## Tuning the mean nearest-neighbour distance of TaWMoP3 (Amm2) by strain along [100] under uniaxial stress

The strain along [100] under uniaxial stress at which the mean nearest-neighbour distance of TaWMoP3 (Amm2) equals 2.488 Å within 0.001 Å is sought. Calculations are carried out with PET-MAD-S 1.6 in UPET 0.3.1. The available settings are limited to -1.2, 0, +1.2 and +2.4 %, and no runs are possible at other values.

Starting at 0 %, the first result is 2.473 Å. So far the result is too low. It is known that stretching a crystal usually moves its atoms apart. The search is therefore moved to +2.4 %, and 2.488 Å is obtained. The target is thereby met within the tolerance, so no further runs are made.